For SiGe (Amm2), a band gap of 1.263 eV is targeted, with a tolerance of 0.020 eV. The biaxial strain in the (100) plane is varied, and each setting is calculated with PBE0 in VASP. Structural relaxation preceded these calculations and was done with PBE. The available runs cover the settings -1.2, 0, +1.2 and +2.4 %. No other setting can be run.

The search begins at 0 %, which gives 1.656 eV. The result lies above the target. To find the direction, a second run follows at +1.2 %, giving 1.468 eV. Drawing a straight line through the last two points places the target near +2.5 %. At +2.4 %, the nearest setting, the result is 1.276 eV. This result lies within the tolerance, so the search ends here.